This entry follows a search among 11 crystals that contain tin for a mean nearest-neighbour distance of 2.23 Å, to within 0.05 Å. Each candidate was calculated in turn with PBE in the unnamed code. We already know the mean atomic mass for all candidates, as shown below.

```json
[
  {"candidate": "SiSnC2", "structure": "Imm2", "mean atomic mass (u)": 43},
  {"candidate": "SiGe4Sn3", "structure": "Fmm2", "mean atomic mass (u)": 84},
  {"candidate": "Sn4Te3Se", "structure": "Pm-3m", "mean atomic mass (u)": 117},
  {"candidate": "SiSn3Se7S", "structure": "P1", "mean atomic mass (u)": 81},
  {"candidate": "Ti3Sn3N8", "structure": "P-6", "mean atomic mass (u)": 44},
  {"candidate": "HfTi2SnO8", "structure": "I-4", "mean atomic mass (u)": 43},
  {"candidate": "Y2CoSn8", "structure": "P4/mmm", "mean atomic mass (u)": 108},
  {"candidate": "Ti5SnC6", "structure": "C2/m", "mean atomic mass (u)": 36},
  {"candidate": "GeSnPbC", "structure": "Pmm2", "mean atomic mass (u)": 103},
  {"candidate": "Zr3SnO8", "structure": "I-42m", "mean atomic mass (u)": 43},
  {"candidate": "ZnNiSn2", "structure": "P-3m1", "mean atomic mass (u)": 90}
]
```

Earlier results for crystals that contain tin show that those with a higher mean atomic mass mostly have a larger mean nearest-neighbour distance. This guides the choice of the next candidate.

1. First in line is ZnNiSn2. Its mean nearest-neighbour distance is 2.60 Å.
2. Above the target, so the search turns to a lower mean atomic mass. For SiSn3Se7S, with a mean atomic mass of 81 u, the result is 2.42 Å.
3. Since the value is too high, the next candidate should have a lower mean atomic mass. That is Ti3Sn3N8, at 44 u, and it yields 1.96 Å.

Result: none. Judging by the results so far and the search rule, the mean atomic mass of the wanted crystal should be between 44 u and 81 u. No candidate left to try has a mean atomic mass in that range. The best result, 2.42 Å, belongs to SiSn3Se7S.